The task is to find the strain along [0001] under uniaxial stress at which GaInSeS (P-6m2) has a band gap of 0.389 eV, to within 0.010 eV. The calculations use PBE+D3(BJ) in GPAW. Only the settings -3, -2, -1 and 0 % are available for runs.

The first run, at 0 %, gives 0.628 eV. The first result, taken at an end of the range, was too high. This leaves only one direction open. Running with -2 % gives 0.474 eV. From the last two runs, a linear estimate gives roughly -3.1 %. The nearest setting is -3 %, with a result of 0.393 eV. The result lies within the tolerance, and the target of 0.389 eV is met after three runs.

The table gives each of these runs in the order in which they were carried out.

| strain (%) | band gap (eV) |
|---|---|
| 0 | 0.628 |
| -2 | 0.474 |
| -3 | 0.393 |